I look among 10 crystals that contain arsenic for one with a formation energy of −0.261 eV/atom, to within 0.030 eV/atom. Each candidate is calculated in turn with LDA in CP2K 2026.2.

The mean atomic mass is already known for every candidate:

| candidate | structure | mean atomic mass (u) |
|---|---|---|
| In4SbAs2P | R3m | 95 |
| MgCdPb2As4 | I-4 | 106 |
| AlGa2InAsP3 | Cm | 56 |
| AlIn4Sb4As | P4mm | 105 |
| Al4Sb2AsP | R3m | 57 |
| Al6As2PN3 | P31m | 32 |
| B8AsN7 | Fmm2 | 16 |
| Al2In2As3N | Amm2 | 65 |
| InB3As2N2 | P3m1 | 41 |
| In6As4PN | Pm | 86 |

Among crystals that contain arsenic, a higher mean atomic mass has mostly gone with a higher formation energy in earlier results, so I let the mean atomic mass guide my choice.

1. For AlIn4Sb4As, the first candidate, the formation energy is 0.081 eV/atom.
2. The result is too high. Next is Al2In2As3N, with a mean atomic mass of 65 u, which is lower. It gives −0.319 eV/atom.
3. Too low. I switch to a higher mean atomic mass, choosing In6As4PN at 86 u: −0.134 eV/atom.

No match found. I made three runs in total. The data so far and the search rule suggest the crystal should have a mean atomic mass from 65 u to 86 u, but every candidate left untried falls outside that range. The closest was Al2In2As3N (−0.319 eV/atom).